# Electron affinity as a selection criterion for films that contain arsenic

From a set of 8 films that contain arsenic, a crystal with an electron affinity of 4.2 eV, allowing a deviation of 0.1 eV, is to be found. Each candidate is calculated individually in Quantum ESPRESSO 7.5 at the PBE level.

For each candidate, the band gap obtained in earlier calculations is shown below.

\begin{tabular}{lrrr}
\hline
candidate & crystal structure & film & band gap (eV) \\
\hline
PbAs2O6(11-20) & P-31m & 10.0 Å & 2.82 \\
GaAlAs2(11-20) & R3m & 4.1 Å & 1.74 \\
AlAs(11-20) & wurtzite & 6.1 Å & 1.00 \\
Al3GaAs3P(010) & Cm & 10.0 Å & 0.86 \\
Al2GaAs2N(100) & Imm2 & 5.7 Å & 0.63 \\
Al2GaAs2P(010) & – & 12 Å, P at the surface & 1.06 \\
Al2Ga3As3P2(11-20) & R3m & 6.0 Å & 0.41 \\
In2AsN(10-10) & – & 8 Å, N at the surface & 0.18 \\
\hline
\end{tabular}

For films that contain arsenic, it is known from earlier results that a larger band gap is mostly accompanied by a smaller electron affinity. This trend is used to select the next candidate.

1. As the first candidate, Al3GaAs3P(010) is calculated, and its electron affinity comes out as 4.5 eV.
2. A larger band gap is sought in the next candidate because the last result lies above the target. This leads to GaAlAs2(11-20), with 1.74 eV, which gives 3.7 eV.
3. A linear estimate from the last two results places the target near a band gap of 1.19 eV. The closest remaining candidate is Al2GaAs2P(010), at 1.06 eV, which yields 4.2 eV.

The search ends here, since this crystal reaches the target of 4.2 eV within the tolerance after three runs.